Problem: at which biaxial strain in the (0001) plane does the mean nearest-neighbour distance of YScInN3 (P-3m1) reach 2.3362 Å, to within 0.0010 Å? We answer this with PBE calculations in VASP. Keep in mind that calculations are available only at -0.75, 0, +0.75 and +1.5 %, so the answer has to be one of these settings.

The calculation at 0 % comes out at 2.3457 Å.

So far the result is too high. Recall that stretching a crystal usually moves its atoms apart. Following that, we try -0.75 % next and obtain 2.3364 Å. The target is met within the tolerance, and the search is complete.